We search for the pressure that brings the lattice parameter a of ReWSe4 (P-6m2) to 3.2202 Å within 0.0020 Å, using PBE+D3(BJ) in GPAW. The setup permits calculations at 0, 1, 2 and 3 GPa and at no other settings.

At 0 GPa, the first run yields 3.2612 Å. The current result is too high, and pressure usually shortens the lattice parameters. The search therefore tries 2 GPa next and obtains 3.2311 Å. The linear estimate from the last two runs puts the target near 2.7 GPa. We run the closest setting, 3 GPa, and get 3.2189 Å. This is close enough to 3.2202 Å to meet the tolerance, so no further runs follow.